### Density among crystals of space group C2/m that contain silver

The question here is which of 12 crystals of space group C2/m that contain silver reaches a density of 8.51 g/cm³, give or take 0.20 g/cm³. We calculated the density one candidate at a time, using PBE in VASP.

Here is the mean atomic mass of each candidate, which is known before the search starts.

| candidate | mean atomic mass (u) |
|---|---|
| V4Ag2O11 | 35.0 |
| NiAg2Hg | 118.8 |
| Li2AgF3 | 29.8 |
| Ag2CO3 | 46.0 |
| NaSc2AgO4 | 35.6 |
| Cu3AgRu2S6 | 57.8 |
| InAgO | 79.6 |
| InAg | 111.3 |
| Mg2Ag5 | 84.0 |
| Al3Ag | 47.2 |
| Al5Ag | 40.5 |
| NaAg4Br5 | 85.4 |

Previous results for crystals of space group C2/m that contain silver suggest that the mean atomic mass and the density tend to rise together: a higher mean atomic mass mostly means a higher density. We let this guide our choice. First we calculated NaAg4Br5: 5.60 g/cm³. The result is too low. NiAg2Hg, with a mean atomic mass of 118.8 u, is a candidate with a higher mean atomic mass, and it gives 11.61 g/cm³. The linear estimate from the last two results is a mean atomic mass of about 101.6 u. We chose InAg, the nearest of those left at 111.3 u, and got 8.48 g/cm³. That is close enough, so this is the one.